Which of 12 crystals of space group Cm has an effective hole mass of 1.5 mₑ, within 0.1 mₑ? We calculate the effective hole mass with PBEsol in VASP 6.6.1, one candidate at a time.

Here is the band gap for each candidate, as found in earlier calculations.

| candidate | band gap (eV) |
|---|---|
| Mg5CdSe4S2 | 2.360 |
| Mg2ZnAl3Sb3Te3 | 1.395 |
| Sc5InO9 | 3.313 |
| ScGa3In2N6 | 1.138 |
| Al5Sb3AsP | 0.719 |
| Y3Sc2In3N8 | 1.094 |
| ScInO3 | 2.642 |
| GdGa3O6 | 2.052 |
| Zn3Al3AsP2S3 | 1.695 |
| Mg3Zn6Cd3Se8S4 | 1.144 |
| Ga5As4P | 0.675 |
| Al4GaB3As8 | 0.442 |

Among crystals of space group Cm, earlier results show that the effective hole mass is mostly larger when the band gap is larger. This guides our choice of candidate.

First up is Mg3Zn6Cd3Se8S4, for which we obtain 0.4 mₑ.

To bring the value up toward the target, we try GdGa3O6, with a larger band gap of 2.052 eV. The result is 1.5 mₑ.

This lies within the tolerance, so the search ends with this crystal.